We look for the biaxial strain in the (001) plane that brings the Fermi velocity of Al2NiCu (P2/m) to 6.620 ×10⁵ m/s, with a tolerance of 0.009 ×10⁵ m/s, using PBE calculations in SIESTA. Before these calculations, all structures were relaxed using PBEsol. The set of available settings is limited to -1, -0.5, 0, +0.5 and +1 %.

The first run, at +0.5 %, gives 6.672 ×10⁵ m/s. This lies above the target, and one point alone does not tell us which way to move. At +1 % we obtain 6.614 ×10⁵ m/s. The target of 6.620 ×10⁵ m/s is met within the tolerance, and the search ends here.